### A wanted minimum direct gap within a set of crystals that contain aluminium

Which of these 9 crystals that contain aluminium has a minimum direct gap of 2.992 eV, within 0.100 eV? We calculate the minimum direct gap with PBE in Quantum ESPRESSO, one candidate at a time.

For each candidate, the formation energy is known from previous calculations. We list these values first.

```
candidate   structure  formation energy (eV/atom)
InAlSb2           R3m                       −0.13
Al3Ga2As4P        R3m                       −0.44
Al5InWO12          P1                       −2.48
AlGaInN3         Imm2                       −0.17
AlGa2B2P5         R3m                       −0.22
Al4Sb3As         Amm2                       −0.23
AlGaSb2N4          Pm                       −0.08
Al4SbAs3        P-43m                       −0.38
Mg4Al6SO12      I-43m                       −2.80
```

Earlier results for crystals that contain aluminium suggest a trend: a higher formation energy usually comes with a smaller minimum direct gap. The choice of candidates follows this trend. The search starts at Mg4Al6SO12, and the minimum direct gap we obtain is 4.067 eV. To bring the result down, we pick a crystal with a higher formation energy, namely Al5InWO12 at −2.48 eV/atom. The calculation gives 3.043 eV. This crystal is the one we were looking for, since its result lies within the tolerance of the target.